We want to find, among 12 crystals that contain oxygen, one whose minimum direct gap is 5.680 eV to within 0.090 eV. Each candidate is calculated in turn with G0W0@HSE06 in VASP. These calculations start from structures that had already been relaxed with HSE06. We already have the mean atomic mass for all candidates, and it is listed here.

| candidate | mean atomic mass (u) |
|---|---|
| SrCaSn2O6 (P4/mmm) | 46.1 |
| La2MgSiO6 (R-3) | 42.6 |
| SnO2 (Fd-3m) | 50.2 |
| Rb2O (antifluorite) | 62.3 |
| BaSrSnO4 (Cmc2_1) | 58.2 |
| NbAlO4 (C2/m) | 30.6 |
| Ba2TaBiO6 (C2/m) | 76.1 |
| PbTiO3 (P4mm) | 60.6 |
| Li8SnPbO8 (Amm2) | 28.3 |
| LiNbO3 (R3c) | 29.6 |
| LaY2Al3O9 (Cm) | 36.1 |
| Zr2HfTiO8 (Cmm2) | 44.7 |

Since earlier results for crystals that contain oxygen show that those with a higher mean atomic mass mostly have a smaller minimum direct gap, we let the mean atomic mass guide which candidate comes next. The first candidate is LaY2Al3O9, and its minimum direct gap comes out as 4.422 eV. Because the result is too low, we choose LiNbO3 next, whose mean atomic mass of 29.6 u is lower. Its value is 5.734 eV. With this result the search is complete, as this crystal is the one we set out to find.